Which biaxial strain in the (001) plane gives ZrSiO4 (I4_1/amd) a strain normal to the plane of 0.99 %, within 0.10 %? Runs with PET-OMat-S in UPET settle this. Only -1.5, -0.75, +0.75 and +1.5 % may be used as settings for the runs.

We start at +0.75 % and obtain −0.47 %. The value so far is too low. Since a crystal that is stretched in a plane usually gets thinner across it, the next setting to try is −1.5 %, which gives 1.05 %. That lies within the tolerance, and the search is complete after two runs. By interpolation, the setting for exactly 0.99 % is about −1.411 %.